### Finding the strain along [111] under uniaxial stress that gives InAs (zinc blende) the wanted volume per atom

The goal is a volume per atom of 27.57 Å³ for InAs (zinc blende), with a tolerance of 0.02 Å³, and the setting we vary is the strain along [111] under uniaxial stress. Each run is an LDA calculation in Quantum ESPRESSO 7.5. We can only run the calculation at a fixed set of settings, namely -1.5, -0.75, 0, +0.75 and +1.5 %.

Our first setting is 0 %, and it gives 27.37 Å³. The current value is too low. It is known that stretching a crystal usually gives it more volume. Following that, the next setting is +0.75 %, with a result of 27.47 Å³.

A straight line through the last two results hits the target at roughly +1.50 %. The nearest setting to that is +1.5 %, which gives 27.58 Å³. This is close enough to the target of 27.57 Å³, and we can stop.